Our goal is a crystal with a band gap of 3.70 eV, within 0.10 eV, chosen from 11 crystals that contain zinc. The calculations use r2SCAN in GPAW 26.7.0, and we run them for one candidate at a time. The atomic positions and cell shapes come from an earlier relaxation with PBE.

The following table gives the mean atomic mass of each candidate. These values are known before the search begins.

```
candidate,structure,mean atomic mass (u)
MgZnTe2,R-3m,86.2
Li2ZnSiGeO6,P2,25.1
ZnSiN2,Pna2_1,30.4
MgZn2O3,P3m1,33.8
ZnCdSeS,Pmm2,72.2
Zn6Te5S,Cm,88.5
ZnCd2SeS2,P3m1,72.2
ZnCr4NiSe8,F-43m,68.8
Zn4Te2SeS,Pm,78.5
ZnTe,NiAs type,96.5
MnZnCd2S4,Cm,59.2
```

Among crystals that contain zinc, a higher mean atomic mass mostly goes together with a smaller band gap, as earlier results show. This gives us a useful hint for choosing the next candidate.

1. We start with ZnCd2SeS2, whose band gap comes out as 1.48 eV.
2. Too low. So the next pick has a lower mean atomic mass. ZnSiN2, with 30.4 u, gives 3.74 eV.

We can stop here: this crystal meets the target of 3.70 eV.